**Setting the band gap of Cd3HgSeS3 (Pm) through the strain along [001] under uniaxial stress**

This section finds the strain along [001] under uniaxial stress that gives Cd3HgSeS3 (Pm) a band gap of 1.564 eV. The tolerance is 0.006 eV. B3PW91 calculations in PySCF are used. The geometries used here come from a prior PBEsol relaxation. The choice of setting is limited to -1.5, 0, +1.5 and +3 %.

At 0 %, the first run gives 1.605 eV. This is too high. One run does not show which way to go, so a second run is made at -1.5 %. It gives 1.642 eV. A linear estimate from the last two runs puts the target near +1.7 %. We run at +1.5 %, the closest setting, and get 1.563 eV. This value is within the tolerance of the target. The search took three runs in total.

All runs described above are listed here in order.

```
strain (%)  band gap (eV)
0                   1.605
-1.5                1.642
1.5                 1.563
```